### The pressure needed for a set volume per atom of ZnHgSeS (R3m)

Runs with optB88-vdW in SIESTA are to find the pressure at which the volume per atom of ZnHgSeS (R3m) is 23.0 Å³, within 0.1 Å³. The settings are limited to 0, 1, 2 and 4 GPa.

Beginning at 0 GPa: 24.5 Å³.

Pressure lowers the volume per atom. With the value too high, this points to 1 GPa, which gives 24.1 Å³.

A straight line through the last two results points to about 3.8 GPa. 4 GPa is the nearest setting and gives 23.0 Å³.

That meets the target of 23.0 Å³ within tolerance after three runs. Search complete.

The table lists each run in sequence.

```
pressure (GPa)  volume per atom (Å³)
0                               24.5
1                               24.1
4                               23.0
```